For MgZnF4 (P-42_1m), the share of F replaced by H is sought at which the volume per atom equals 11.808 Å³ to within 0.100 Å³. The runs use PBE in VASP. Calculations can be done at 0, 12.5, 62.5, 75 and 100 % and at no other setting.

The first value, obtained at 62.5 %, is 10.387 Å³.

Too low as it stands, the result leaves the direction open, so a second run is made at 75 %, giving 10.188 Å³.

Since the last step moved away from the target, the next run is at 0 %, on the opposite side, and yields 11.761 Å³.

With this value the target of 11.808 Å³ is met, and no further run is needed.